**Finding a crystal with a given shear modulus among crystals that contain scandium**

Which of 9 crystals that contain scandium has a shear modulus of 46.11 GPa, within 3.00 GPa? We calculate the shear modulus one candidate at a time with PET-OMAD-S in UPET 0.3.1.

For each candidate, the mean nearest-neighbour distance from earlier calculations is as follows.

| candidate | structure | mean nearest-neighbour distance (Å) |
|---|---|---|
| ScTaNb2Re2 | Imm2 | 2.777 |
| ScInCu2 | Heusler | 2.735 |
| ScTi2N3 | Immm | 2.114 |
| ScAu4 | I4/m | 2.852 |
| Y2ScAl8InN12 | Cm | 1.938 |
| Sc3C2I | P-3m1 | 2.411 |
| ScAg2 | I4/mmm | 2.876 |
| ScAlInN3 | C2/m | 2.122 |
| Sc2AlInN4 | P2/m | 2.175 |

Earlier results for crystals that contain scandium show that those with a larger mean nearest-neighbour distance mostly have a lower shear modulus. This guides the choice of candidates.

Starting from ScAlInN3, the calculated shear modulus is 120.04 GPa.

Above target, so we choose a larger mean nearest-neighbour distance. ScTaNb2Re2 (2.777 Å) gives 59.94 GPa.

With the result too high, we turn to ScAg2, which has a larger mean nearest-neighbour distance (2.876 Å). Result: 38.66 GPa.

A straight line through the last two results puts the target at a mean nearest-neighbour distance of about 2.841 Å. Of the candidates left, ScAu4 comes nearest with 2.852 Å, and it gives 46.16 GPa.

With this result, the crystal that was looked for is found after four runs.